**Locating the pressure that yields a desired static permittivity for YAgO2 (P6_3/mmc)**

This section locates the pressure at which the calculated static permittivity of YAgO2 (P6_3/mmc) equals 9.73, within 0.03. All runs use PBEsol in VASP 6.6.1. The accessible settings are restricted to 0, 4, 8, 12 and 16 GPa.

At 16 GPa, the initial calculation yields 9.66. The first run used a setting at one end of the available range and gave a value below the target, so only settings on one side remain. The next run, at 8 GPa, gives 9.90. From a straight line through the last two runs, the target lies near 13.7 GPa. Running at the nearest setting, 12 GPa, yields 9.74. This lies within the tolerance, and the search ends after three runs.